The goal is the biaxial strain in the (0001) plane at which MoS2 (R3m) has a minimum direct gap of 1.89 eV, to within 0.01 eV. Runs use PBE in Quantum ESPRESSO. The crystal structures were relaxed beforehand with PBE+D3(BJ). Only the settings -1, -0.5, 0, +0.5 and +1 % are available for runs.

The first run, at -0.5 %, gives 1.83 eV. The value is too low. With a single point the direction is unclear, so we try 0 %, which gives 1.77 eV. A linear estimate from the last two points puts the target near -1.00 %. We run at -1 %, the closest setting, and get 1.89 eV. The result lies within the tolerance, and the search ends after three runs.

The table below lists all runs described above, in the order in which they were made.

| strain (%) | minimum direct gap (eV) |
|---|---|
| -0.5 | 1.83 |
| 0 | 1.77 |
| -1 | 1.89 |